Calculations with PBEsol in VASP are used to identify which of 10 crystals that contain phosphorus has a refractive index of 1.944, to within 0.030. They are done one candidate at a time.

The band gap of each candidate is known from earlier calculations and is listed in the following table.

```
candidate,structure,band gap (eV)
AlPO4,P3_121,5.7
ScPO4,I4_1/amd,4.7
CsPTeH2O3,Cm,2.7
Al2GaP3,I-4m2,1.5
CsCdP3O6,R3,3.1
Ca2MgP2O8,R-3m,4.9
AsP2N5,Cm,2.4
Ba3BPO3,P6_3/mmc,1.3
InPO4,P3_121,3.1
Li9P2N,R-3m,0.9
```

The choice is guided by earlier results for crystals that contain phosphorus, which show that those with a larger band gap mostly have a lower refractive index.

For Al2GaP3, taken first, the result is 3.006. The result exceeds the target. The next candidate therefore has a larger band gap: AlPO4 (5.7 eV), which gives 1.552. From the last two results, a linear estimate places the target near a band gap of 4.6 eV. ScPO4, with 4.7 eV, is the nearest candidate left and gives 1.960. This crystal is therefore the one that was sought, and the search ends here.